We ask at which strain along [100] under uniaxial stress the transverse strain of ZrS2 (Pca2_1) reaches −0.37 %, within 0.04 %. We answer this with GFN1-xTB calculations in tblite. Calculations are available only at -1.5, -0.75, +0.75 and +1.5 %.

The first run, at −1.5 %, gives 0.42 %. The result to date is too high. The next step follows from the fact that a crystal that is stretched in one direction usually shrinks across it. Setting +0.75 % gives −0.19 %.

Fitting a straight line to the last two points gives roughly +1.41 %. The nearest setting we can use is +1.5 %. It returns −0.36 %. It matches −0.37 % within the tolerance. The search ends after three runs.